## Reaching a chosen mean nearest-neighbour distance in Al3GaIn2P6 (P-4m2) by adjusting biaxial strain in the (110) plane

The question here concerns Al3GaIn2P6 (P-4m2): what biaxial strain in the (110) plane brings its mean nearest-neighbour distance to 2.397 Å, give or take 0.001 Å? Calculations with PET-OMat-S, carried out in UPET, provide the answer. The settings available for the runs are limited to -3, -2, -1 and 0 %.

Starting at 0 %, we obtain 2.421 Å.

The result up to this point is too high. It is known that stretching a crystal usually moves its atoms apart, so the setting has to be shifted accordingly, and with -2 % the calculation gives 2.405 Å.

If the last two results are joined by a straight line, the target falls at about -3.0 %. The closest setting on offer is -3 %, which gives 2.397 Å.

This lies within the tolerance of the target, so the search ends here.